# Effect of thickness of a film with (010) faces on the density of states near the Fermi level of ZrHf3CN (Amm2)

The question is which thickness of a film with (010) faces brings the density of states near the Fermi level of ZrHf3CN (Amm2) to 0.952 states/eV per atom, within 0.020 states/eV per atom. It is answered with PBEsol in VASP 6.6.1. The data set covers 3.8, 7.5, 11.3 and 15.1 Å and no other settings.

We start at 11.3 Å. This gives 0.725 states/eV per atom. Too low. A single run gives no direction, so we try 3.8 Å. The result is 0.964 states/eV per atom. This matches the target of 0.952 states/eV per atom within the tolerance. The search stops after two runs.